Search for the thickness of a film with (001) faces that yields a target electron affinity in MgO (rock salt)

A target electron affinity of 1.41 eV for MgO (rock salt), within 0.01 eV, is approached by varying the thickness of a film with (001) faces, with each run computed using HSE06 in VASP 6.6.1. All calculations were carried out on structures previously relaxed with PBE. The search was confined to the discrete settings 4.2, 8.5, 12.7 and 17 Å.

The first run, at 12.7 Å, gives 1.43 eV. The result is too high. Since a single run does not indicate which direction to take, a further calculation at 8.5 Å is made, yielding 1.48 eV.

As the value moved away from the target, the search is turned around, and the next run at 17 Å yields 1.41 eV. With this value, the target of 1.41 eV is reached within the tolerance after three runs, and the search was stopped.